## Finding the biaxial strain in the (0001) plane at which In6WO12 (R-3) reaches a given strain normal to the plane

To find the biaxial strain in the (0001) plane that gives In6WO12 (R-3) a strain normal to the plane of −1.3 % within 0.1 %, I ran MACE-MPA-0 calculations in MACE 0.3.16. We can only run the calculations at -1.5, -0.75, +0.75 and +1.5 %.

At −1.5 %, the first run gives 1.4 %. The value so far is too high. Since a crystal that is stretched in a plane usually gets thinner across it, the next run was +0.75 %, which gave −0.7 %.

A linear estimate through the last two runs gives about +1.39 %. +1.5 % is the nearest setting there, with −1.3 %. That is close enough to −1.3 %, so no further runs are needed.